The search here runs through 14 crystals of space group Amm2, looking for a density of 8.423 g/cm³ within 0.400 g/cm³. Each candidate is calculated in turn with PBEsol, using GPAW 26.7.0.

Each candidate comes with a known mean atomic mass, shown in the following table.

| candidate | mean atomic mass (u) |
|---|---|
| Ta2CS | 101 |
| GeSnO3 | 48 |
| Na4Au2CS | 66 |
| Zr2HfTiNb2N6 | 57 |
| AlGa3Sb3As | 85 |
| TaNbB2 | 74 |
| Zr2TeSe | 97 |
| Ni2Pt4Ge3 | 124 |
| FePtB2 | 68 |
| TaW2N3 | 98 |
| PdRu5SiGe2 | 87 |
| SiPbH8 | 24 |
| Sr3CaHF7 | 36 |
| HfGeO3 | 60 |

Earlier results for crystals of space group Amm2 show that those with a higher mean atomic mass mostly have a higher density as well, which helps guide the choice.

To begin, PdRu5SiGe2 is calculated. Its density is 10.354 g/cm³.

Since the value is above the target, TaNbB2 follows, its mean atomic mass of 74 u being lower. It returns 11.007 g/cm³.

The result for TaNbB2 moved away from the target, against the rule of thumb, so mean atomic mass is not all that counts. The search goes on. Since the value is above the target, Zr2HfTiNb2N6 follows, its mean atomic mass of 57 u being lower. It returns 8.612 g/cm³.

This crystal fits, and the search ends here.